Calculations with CP2K 2026.2, using optB88-vdW, are performed candidate by candidate in order to find which of 11 crystals that contain scandium has a volume per atom of 15.96 Å³, within 0.70 Å³. The candidates, together with their mean atomic mass, already known, are set out below.

| candidate | structure | mean atomic mass (u) |
|---|---|---|
| CaScBiTe2Se2 | P2/m | 101.0 |
| Sc2GaInSe6 | P-3m1 | 74.8 |
| Sc3SnB | Pm-3m | 52.9 |
| ScZn2S3F | P-6m2 | 41.6 |
| ScPdSb | half-Heusler | 91.0 |
| ScTaCl8 | P2 | 51.0 |
| Sc2AgAu | Heusler | 98.7 |
| ScPd3 | Cu3Au type | 91.1 |
| YSc2N3 | Immm | 36.8 |
| YScAlN3 | Imm2 | 33.8 |
| Sc2GeTe4 | I-4m2 | 96.1 |

For crystals that contain scandium, previous results indicate that the volume per atom tends to be larger when the mean atomic mass is higher. This tendency informs which candidate is tried.

1. The first candidate is ScPdSb, whose volume per atom comes out at 21.86 Å³.
2. Being too high, the result points towards a lower mean atomic mass. The choice falls on Sc2GaInSe6 (74.8 u), which gives 26.72 Å³.
3. That Sc2GaInSe6 moves the result away from the target indicates that the mean atomic mass is only a partial guide. The search is continued. The next candidate, YSc2N3, has a lower mean atomic mass, namely 36.8 u, since the last result was too high. Its value is 12.56 Å³.
4. Of the candidates not yet calculated, ScZn2S3F, with a mean atomic mass of 41.6 u, lies nearest to the linear estimate of 45.9 u. It gives 15.95 Å³.

This is the crystal that was looked for, and no further candidates need be examined.